The aim is to find, among 8 films with (10-10) faces, a crystal with a surface energy of 3.4 J/m², accepted within 0.1 J/m². Each candidate is calculated separately with PET-MAD-S 1.6, using UPET. Before the search begins, the mean nearest-neighbour distance of each candidate is taken from earlier calculations and listed in the table that follows.

```
candidate           crystal structure    film  mean nearest-neighbour distance (Å)
AlGa3In2As6(10-10)               P31m  12.3 Å                                 2.47
Ti3CN2(10-10)                   P-3m1   7.8 Å                                 1.98
Sn2PbS3(10-10)                  P-3m1   3.6 Å                                 2.54
Zr3CN2(10-10)                   P-3m1   5.6 Å                                 2.09
AlP(10-10)                   wurtzite  16.7 Å                                 2.34
CuAuSb2(10-10)                  P-3m1   3.8 Å                                 2.64
Al6CuPt2(10-10)                 P-3m1  10.8 Å                                 2.46
TiNbC2(10-10)                    R-3m   3.6 Å                                 2.05
```

Earlier results for films with (10-10) faces show that those with a larger mean nearest-neighbour distance mostly have a lower surface energy. The next candidate is chosen with this in mind. The first calculation is for CuAuSb2(10-10). Its surface energy comes out as 0.3 J/m². Since the value is too low, a candidate with a smaller mean nearest-neighbour distance is chosen next. This is TiNbC2(10-10), whose mean nearest-neighbour distance is 2.05 Å, and its result is 3.1 J/m². From the last two points, a straight line predicts a mean nearest-neighbour distance of roughly 1.99 Å. The nearest remaining crystal is Ti3CN2(10-10), with 1.98 Å. It yields 3.4 J/m². The search is complete after three runs, because this crystal matches the target within the tolerance.